The task is to find the biaxial strain in the (11-20) plane at which the Young's modulus of Li3P (P6_3/mmc) reaches 78.83 GPa, within 0.60 GPa. Calculations with PBEsol in Quantum ESPRESSO answer it. The search is limited to -1, 0, +1 and +2 %. Runs cannot be made at any other setting.

At 0 %, the first calculation gives 83.18 GPa. That is too high. The direction is not yet known. A second run goes at +2 %. It gives 75.18 GPa. A linear estimate from the last two runs points to about +1.1 %. The closest setting that can be used is +1 %. The result there is 79.19 GPa. This lies within the tolerance. The search took three runs.